This search looked for the biaxial strain in the (10-10) plane that brought the strain normal to the plane of Al2GaAsP2 (P3m1) to 1.101 %, with a tolerance of 0.200 %, using GFN1-xTB in tblite. Runs were possible only at the following settings: -3, -1.5, +1.5 and +3 %.

A first calculation was made at -3 %. The result was 2.229 %. The run left the value too high. As a crystal that is stretched in a plane usually gets thinner across it, the setting was moved to +1.5 %, and the result was -1.002 %. A linear estimate from the last two runs put the target at about -1.4 %, so the next run was made at the nearest available setting, -1.5 %. It gave 1.067 %. This met the tolerance, and no further runs were needed. In total, three runs were made.